Finding the share of Al replaced by In that gives AlN (wurtzite) a target band gap

For AlN (wurtzite), the band gap should come to 4.10 eV, within 0.20 eV. Calculations with PBE in GPAW 26.7.0 determine the share of Al replaced by In needed. Calculations are available only at the following settings: 0, 25, 50, 75 and 100 %.

A first calculation at 50 % yields 0.89 eV. This is too low, and one run does not show which way to go. A second run at 100 % gives 0.00 eV. The last step went the wrong way, so 0 %, on the other side, comes next. It gives 4.00 eV. That falls within the tolerance, which ends the search. It took three runs in total.